We seek the biaxial strain in the (110) plane at which GaRu (CsCl type) has a Fermi velocity of 4.92 ×10⁵ m/s, within 0.01 ×10⁵ m/s. The calculations use LDA in SIESTA 5.4.2. The search is limited to the settings -1, 0, +1 and +2 %.

The search begins at 0 %. This gives 4.88 ×10⁵ m/s. This is too low. One run does not show which way to go. A second run at +1 % gives 4.79 ×10⁵ m/s.

Wrong direction. The next run is at -1 %, on the other side. It returns 4.93 ×10⁵ m/s. That lies within the tolerance. The search took three runs.